To find the pressure at which AlB2N3 (C2/m) has a volume per atom of 9.907 Å³, within 0.020 Å³, a series of r2SCAN+rVV10 calculations was run in VASP. Runs can be performed at 0, 0.5, 1 and 1.5 GPa, and at no settings in between.

Starting from 0 GPa, the first result is 10.285 Å³. At this point the result is too high. It is known that pressure lowers the volume per atom. This points the search toward 0.5 GPa, where the value is 10.148 Å³. A straight line through the last two runs reaches the target at about 1.38 GPa. The nearest available setting is 1.5 GPa, which gives 9.915 Å³. The result lies within the tolerance, and the search is complete after three runs.

Each run mentioned above appears in the table that follows, in the order in which it was performed.

| pressure (GPa) | volume per atom (Å³) |
|---|---|
| 0 | 10.285 |
| 0.5 | 10.148 |
| 1.5 | 9.915 |